**Tuning the transverse strain of Cu2SiS3 (Cmc2_1) by strain along [100] under uniaxial stress**

At which strain along [100] under uniaxial stress does the transverse strain of Cu2SiS3 (Cmc2_1) come to 0.60 %, within 0.06 %? The question is addressed by calculations with PBEsol, carried out in the unnamed code. Runs can be carried out at -2, -1, +1 and +2 %, and at no other settings.

At +2 %, the initial calculation yields -0.58 %.

Given that a crystal that is stretched in one direction usually shrinks across it, and that the present value is too low, the setting +1 % follows. Its result is -0.29 %.

From a straight line through the latest two points, the target is expected at about -2.1 %. The next run therefore uses -2 %, the closest available setting, and yields 0.59 %.

After three runs, the setting -2 % yields 0.59 %, which meets the target of 0.60 %.